### Screening films that contain calcium for a target surface energy

Out of 14 films that contain calcium, one is sought whose surface energy equals 1.42 J/m² within 0.07 J/m². The surface energy is computed candidate by candidate with r2SCAN in the unnamed code. For each candidate, earlier calculations provide the mean nearest-neighbour distance. They are summarised below.

| candidate | crystal structure | film | mean nearest-neighbour distance (Å) |
|---|---|---|---|
| CaCo2Si2(100) | I4/mmm | 11.5 Å | 2.38 |
| CaZnO2(11-20) | R-3m | 8.0 Å | 2.14 |
| Ca2PtO4(100) | Pbam | 14.3 Å | 2.10 |
| CaRu2O6(11-20) | P-31m | 7.8 Å | 1.90 |
| CaSiGe(11-20) | R3m | 9.8 Å | 2.60 |
| CaSnO3(10-11) | R-3 | 9.1 Å | 2.06 |
| CaSb2(010) | P2_1/m | 4.3 Å | 2.95 |
| SrCa4O5(010) | C2/m | 3.4 Å | 2.16 |
| Ca2BrCl3(11-20) | P-6m2 | 11.8 Å | 2.66 |
| CaCuP(11-20) | P6_3/mmc | 4.0 Å | 2.40 |
| SrCa2F6(10-10) | P-3m1 | 13.6 Å | 2.30 |
| CsCaBr3(10-10) | P6_3/mmc | 13.4 Å | 3.05 |
| SrCaTe2(110) | P4/mmm | 12.9 Å | 3.21 |
| Sr2Ca2Bi2O(100) | Imm2 | 9.6 Å | 2.72 |

Earlier work on films that contain calcium links the mean nearest-neighbour distance to the surface energy inversely. Where the mean nearest-neighbour distance is larger, the surface energy mostly falls. This guides the selection. First, SrCaTe2(110) is examined. Its surface energy is 0.33 J/m². This result is too low. A crystal with a smaller mean nearest-neighbour distance is taken next. This is CaCuP(11-20), with a mean nearest-neighbour distance of 2.40 Å, and it gives 1.16 J/m². Fitting a straight line through the last two results points to a mean nearest-neighbour distance of about 2.15 Å. CaZnO2(11-20) is the closest candidate left, at 2.14 Å, and gives 1.41 J/m². With this result the sought crystal is found. The search is complete.